## Matching a target formation energy within crystals that contain sulfur

The question is which of 13 crystals that contain sulfur has a formation energy of -1.533 eV/atom, within 0.050 eV/atom. The formation energy is calculated with r2SCAN in the unnamed code, one candidate at a time.

The table lists the known mean atomic mass of each candidate.

```
candidate	mean atomic mass (u)
Ca2AlAgS4 (I-42m)	43
ZnCd3S4 (P3m1)	66
Zn6SeS5 (P3m1)	53
GaAg2BSe2S2 (C2)	65
Al2Ag2Se3S (C2)	67
Pb2Se3S (R-3m)	114
Si2Sn2Se7S (P1)	73
InCuSeS (Pm)	72
KNaTa2S6 (P4/mmm)	62
Zr3HfS8 (Pmmm)	59
TaInS2 (P6_3/mmc)	90
PtS2 (Pa-3)	86
Hg4Te2SeS (P3m1)	146
```

Guide for the search: earlier results for crystals that contain sulfur. In these, the formation energy is mostly higher where the mean atomic mass is higher.

The first calculation is for Zn6SeS5. The result is -0.963 eV/atom. The last result is too high. A crystal with a lower mean atomic mass is next. This is Ca2AlAgS4, with a mean atomic mass of 43 u. It gives -1.532 eV/atom. This crystal is the one sought. The search ends after two runs.